### Selecting from films with (001) faces by target ionisation energy

The aim is to find, among 11 films with (001) faces, one with an ionisation energy of 8.268 eV, to within 0.100 eV. The ionisation energy is calculated with r2SCAN in GPAW, one candidate at a time. The band gap of each candidate, from earlier calculations, is listed below.

```
candidate     crystal structure             film  band gap (eV)
YVO4(001)                I4_1/a            5.6 Å          3.519
KNaTe(001)                 Pnma            4.6 Å          2.333
CaCl2(001)                 Pnnm            4.1 Å          6.309
MgInBr3(001)               Pnma            7.6 Å          3.501
AlSiP3(001)                Pnma            6.1 Å          1.422
SiSn(001)                  Pmma  6.1 Å, H-capped          1.261
MgTiO3(001)                C2/m           12.7 Å          3.373
RuSe2(001)                 Pa-3            9.0 Å          0.837
YNbO4(001)                 P2/c           10.5 Å          3.942
MgHf2O5(001)               Cmcm            5.2 Å          3.857
Ta2O5(001)                 C2/c           10.7 Å          3.334
```

Earlier results for films with (001) faces show that those with a larger band gap mostly have a higher ionisation energy, which guides the choice.

First comes RuSe2(001). Its ionisation energy is 5.072 eV. The last result is too low, so a crystal with a larger band gap comes next: MgHf2O5(001), at 3.857 eV. It gives 5.700 eV. Too low, so the search moves to a larger band gap and takes CaCl2(001), with 6.309 eV. The result is 8.333 eV. The result is close enough to the target, and the search among crystals stops here.